Our target is a Young's modulus of 27 GPa, with a tolerance of 4 GPa, somewhere among 11 crystals of space group Pmm2 that contain antimony. We calculate the candidates one by one with SevenNet-l3i5 in SevenNet. Earlier calculations give the formation energy of each candidate, listed in the table below.

```
candidate    formation energy (eV/atom)
AlSb3As4                          -0.05
Al2In2Sb3P                        -0.19
Al3BSb2As2                        -0.08
Hf3Ta3Sb2                         -0.19
Al2In2Sb3As                       -0.19
Pt4PbBi2Sb                        -0.32
TaNb3Sb2As2                       -0.35
Al3GaSb2As2                       -0.28
AlGaIn2Sb4                        -0.13
CuAg2Sb                            0.08
In6Sb3AsP2                        -0.16
```

To choose the next candidate, the workflow relies on earlier results for crystals of space group Pmm2 that contain antimony: in these, a higher formation energy mostly comes with a lower Young's modulus.

Our first calculation, for Al3BSb2As2, gives a Young's modulus of 66 GPa. That is too high, so the next candidate has a higher formation energy: CuAg2Sb, with 0.08 eV/atom. It gives 21 GPa. The result is below the target. We move to a crystal with a lower formation energy, AlSb3As4 at -0.05 eV/atom, and obtain 47 GPa. The search ends here without a match. Judging from the results so far and the rule that guided the search, the crystal we want should have a formation energy between -0.05 eV/atom and 0.08 eV/atom, but none of the untried candidates falls in that range. The closest result was that of CuAg2Sb, at 21 GPa.